Dependence of the volume per atom of Ta3VO10 (Pm) on biaxial strain in the (001) plane

The question is which biaxial strain in the (001) plane brings the volume per atom of Ta3VO10 (Pm) to 13.884 Å³, within 0.020 Å³. It is answered by PBE calculations carried out with SIESTA 5.4.2. Runs are available at -1, 0, +1 and +2 % and at no intermediate or further settings.

A first run at -1 % results in 13.571 Å³. So far the result is too low. From physics, stretching a crystal usually gives it more volume. Accordingly, +1 % was run next, and it gave 13.888 Å³. This is within the tolerance, so the search ends after two runs. An interpolation between the runs gives about +0.97 % for exactly 13.884 Å³.